### Search over isotropic strain for a target volume per atom of Ag2O (Pn-3m)

The question addressed is at which isotropic strain the volume per atom of Ag2O (Pn-3m) reaches 18.9 Å³, within 0.1 Å³. This is answered by PBE calculations in the unnamed plane-wave code. Only the settings 0, +0.6, +1.2, +1.8, +2.4 and +3 % are available for the runs.

A first run was made at 0 %, giving 18.6 Å³.

Because a stretched lattice has more volume per atom, a value that is too low indicates on which side the next setting should lie. The run is therefore made with +0.6 %. It gives 18.9 Å³.

As the target is reached within the tolerance, the search is stopped. Two runs were made in all.